Here we search for the pressure at which the lattice parameter a of ZrHfCl8 (P2) equals 6.0637 Å to within 0.0200 Å, using PBE+D3(BJ) in GPAW. The workflow supports runs at 0, 2, 4 and 8 GPa and at no other settings.

The first run, at 0 GPa, gives 6.1914 Å.

So far the result is too high. We know that pressure usually shortens the lattice parameters, and that points the search toward 2 GPa. The run with 2 GPa gave 6.0537 Å.

That falls within the tolerance, which finishes the search after two runs.